The question here is which of the 11 crystals that contain tantalum comes to a density of states near the Fermi level of 1.08 states/eV per atom, to within 0.03 states/eV per atom. Calculations are done one candidate at a time, with WC in Elk 10.4.9. All structures were relaxed with r2SCAN in an earlier step, and were not relaxed again for these calculations. Each candidate's mean atomic mass, known in advance, is as follows.

```
candidate  structure  mean atomic mass (u)
TaRh          P4/mmm                141.93
TaWGe         P4/nmm                145.81
TiTaRhRu        P4mm                108.20
TaSi            Cmmm                104.52
Ta3Ge          Pm-3n                153.87
TiTaAl3Co       Amm2                 61.45
Ta3Ga           Cmmm                153.14
TaRu2         P6_422                127.70
Ta2WC3         P-3m1                 96.96
TiTaSi2         Pmm2                 71.25
Ta2Cu3Ag        P3m1                110.07
```

The choice was guided by earlier results for crystals that contain tantalum: where the mean atomic mass is higher, the density of states near the Fermi level is mostly higher as well.

1. The search begins with Ta2WC3, whose density of states near the Fermi level comes out at 0.38 states/eV per atom.
2. With the result too low, the next choice is Ta3Ge, which has a higher mean atomic mass (153.87 u). The calculation gives 1.09 states/eV per atom.

The search ends with this crystal, whose result is within the tolerance.